### Finding the pressure at which CsPbBr2Cl (P4/mmm) reaches a given band gap

Consider CsPbBr2Cl (P4/mmm). Calculations with HSE06 in VASP are used to find the pressure at which its band gap equals 2.30 eV, to within 0.02 eV. We start from structures that had already been relaxed with PBE. Only the settings 0, 0.5, 1, 1.5 and 2 GPa are open to calculation, so the search proceeds over this list alone.

Our first run is made at 0 GPa, and it gives 2.56 eV. With the first setting taken from one end of the range, the value it gives is too high, and so the search can only continue in one direction. Moving on to 0.5 GPa, we obtain 2.47 eV. A linear estimate from the last two points puts the target at roughly 1.44 GPa, so the next run is at 1.5 GPa, the nearest setting we can use. It yields 2.30 eV. This falls within the tolerance, and with it the search ends after three runs in all.